This search seeks the biaxial strain in its plane for which the mean nearest-neighbour distance of CdI2 (single layer) equals 3.0028 Å within 0.0020 Å. All runs are r2SCAN calculations in GPAW. Only the settings -2, -1, 0, +1 and +2 % are available for calculation.

Run 1 is at 0 % and gives 3.0115 Å. The search has so far given a value that is too high. We used the fact that stretching a crystal usually moves its atoms apart to choose the next setting. That setting is −1 %. The result is 3.0014 Å. The target is met within the tolerance. The search ends with this run.